Goal: a density of 18.167 g/cm³ (within 0.020 g/cm³) for TaW (Cmmm), to be reached by adjusting the strain along [100] under uniaxial stress. All runs used EAM in LAMMPS. The runs were limited to -3, -1.5, 0, +1.5 and +3 %. No other settings were possible.

The series began at 0 %, with a result of 18.066 g/cm³.

Since the value was too low and stretching a crystal usually lowers its density, the setting was moved to -3 %. That run gave 18.250 g/cm³.

The last two results, joined by a straight line, put the target near -1.6 %. The next run was at -1.5 %, the closest available, and gave 18.155 g/cm³.

The search ended here, since the result was inside the tolerance. Total: three runs.